The target was a minimum direct gap of 3.348 eV, with a tolerance of 0.070 eV, and the candidates were 8 crystals of space group Amm2. Each run used AM05 in SIESTA and covered a single candidate. Each candidate's formation energy had been calculated earlier. The values were as follows.

```
candidate  formation energy (eV/atom)
BaCaTi2O6                       −3.25
KLaTi2O6                        −3.15
Cd3PbSe4                        −0.48
Cd3PbS4                         −0.50
NbSn2BiO6                       −1.63
KLaZr2O6                        −3.26
NbPb2BiO6                       −1.64
Sr2NbBiO6                       −2.43
```

Among crystals of space group Amm2, earlier results showed that the minimum direct gap was mostly smaller where the formation energy was higher. The search followed this trend.

We began with NbSn2BiO6 and obtained 2.213 eV.

The last value fell short of the target, so KLaZr2O6, with its lower formation energy of −3.26 eV/atom, was calculated next, giving 3.333 eV.

The value was close enough to 3.348 eV, and the search stopped with this crystal.